Finding the pressure at which TaVO5 (P2/m) reaches a target lattice parameter c

We want the pressure at which TaVO5 (P2/m) has a lattice parameter c of 12.742 Å. A tolerance of 0.009 Å is allowed. The runs use MACE-MPA-0 in MACE. Only 0, 2.5, 5 and 10 GPa can be used as settings.

At 2.5 GPa, the first run gives 12.708 Å. The value so far is too low. Since pressure usually shortens the lattice parameters, the next setting is 0 GPa. It gives 12.748 Å. This meets the target of 12.742 Å. The search took two runs.